## Tuning the mean nearest-neighbour distance of GdC2 (I4/mmm) by biaxial strain in the (001) plane

We search for the biaxial strain in the (001) plane that brings the mean nearest-neighbour distance of GdC2 (I4/mmm) to 1.700 Å. The tolerance is 0.001 Å. All runs use SevenNet-0 in SevenNet. Calculations can be done for -2.4, -1.2, 0, +1.2 and +2.4 % and for no other setting.

We start at 0 %. The result is 1.697 Å. Too low so far. To find the direction, we try -2.4 %. The result is 1.702 Å. A linear estimate from the last two runs points to about -1.4 %. We run at -1.2 %, the closest setting available. The result is 1.700 Å. This falls within the tolerance of the target value, 1.700 Å. The search ends after three runs.